### Finding the biaxial strain in the (001) plane at which Si2SnC3 (I-4m2) reaches a target in-plane stress

For Si2SnC3 (I-4m2), which biaxial strain in the (001) plane brings the in-plane stress to -3.022 GPa? We accept a result within 0.700 GPa. Calculations are done with MACE-MPA-0+D3(BJ), using MACE. Runs are possible only at -2.4, -1.2, +1.2 and +2.4 %.

The search begins at +2.4 %, where the value is 6.202 GPa. The current result is too high. We know that more stretching needs more tensile stress. So we move to +1.2 %. The result there is 3.151 GPa. The linear estimate from the last two runs is about -1.2 %. We take -1.2 %, the closest available setting. The result is -3.312 GPa. That is close enough to -3.022 GPa. We stop here.